The aim is to find, among 14 crystals of space group R3m that contain oxygen, one with a band gap of 2.989 eV within 0.100 eV. Candidates are calculated one at a time with LDA in CP2K 2026.2.

The formation energy of every candidate is known from previous calculations and is tabulated as follows.

| candidate | formation energy (eV/atom) |
|---|---|
| ScInCdO4 | -2.305 |
| ScAlSb2O6 | -2.424 |
| AlInO3 | -2.142 |
| MgAlGaO4 | -2.618 |
| MgScGaO4 | -2.952 |
| Al2O3 | -3.282 |
| MgCd2HgO4 | -1.274 |
| InGaZnO4 | -1.889 |
| AlSbO3 | -2.287 |
| PbTiO3 | -2.585 |
| YInCdO4 | -2.211 |
| ZnAlInO4 | -2.305 |
| Sc2O3 | -3.805 |
| Cs2CdSeSO6 | -1.579 |

Earlier results for crystals of space group R3m that contain oxygen show that those with a higher formation energy mostly have a smaller band gap. This guides the choice of candidates.

1. Starting with PbTiO3, the result is 2.043 eV.
2. Since the result is too low, Al2O3 is chosen next for its lower formation energy of -3.282 eV/atom. The result is 4.401 eV.
3. Drawing a straight line through the two latest results gives a formation energy of about -2.865 eV/atom. MgScGaO4, with -2.952 eV/atom, is closest among those left and yields 3.250 eV.
4. By a linear estimate from the last two results, the target corresponds to a formation energy of about -2.877 eV/atom. The nearest remaining candidate is MgAlGaO4, at -2.618 eV/atom. It gives 2.969 eV.

This crystal is the one sought, and the search ends here.